Searching among crystals of three elements for a given maximum zone-centre phonon frequency without LO shift

Here the search runs over 12 crystals of three elements. The aim is a maximum zone-centre phonon frequency without LO shift of 893 cm⁻¹, within 30 cm⁻¹, and each candidate is calculated separately with PBE in VASP 6.6.1. Previous calculations provide the volume per atom for all candidates. They are shown in the table that follows.

```
candidate  structure  volume per atom (Å³)
Mg2PbN2        P-3m1                  14.9
GaInO3          R-3c                  11.2
Ba2HfO4       I4/mmm                  17.1
Nb2AsP          Imm2                  16.8
Li4Br3Cl       Pm-3m                  20.0
Pb5SeS4         Immm                  27.7
AlCu2Ru        F-43m                  13.0
Li4HN         I4_1/a                   9.6
NiIrW2          Pmmm                  14.4
Al4P3N          Amm2                  17.9
Mg4SnN4        P-43m                  13.4
WGeO5           I4mm                  16.6
```

For crystals of three elements, previous results indicate that the volume per atom and the maximum zone-centre phonon frequency without LO shift tend to move in opposite directions, those with a larger volume per atom mostly having a lower maximum zone-centre phonon frequency without LO shift. We use this to pick candidates.

The first candidate is Mg2PbN2, whose maximum zone-centre phonon frequency without LO shift comes out as 450 cm⁻¹. The result lies below the target. We therefore turn to a crystal with a smaller volume per atom, namely GaInO3 (11.2 Å³), and obtain 626 cm⁻¹. This is too low, so the next candidate should have a smaller volume per atom: Li4HN, with a volume per atom of 9.6 Å³. It gives 891 cm⁻¹. This crystal is therefore the one we were looking for.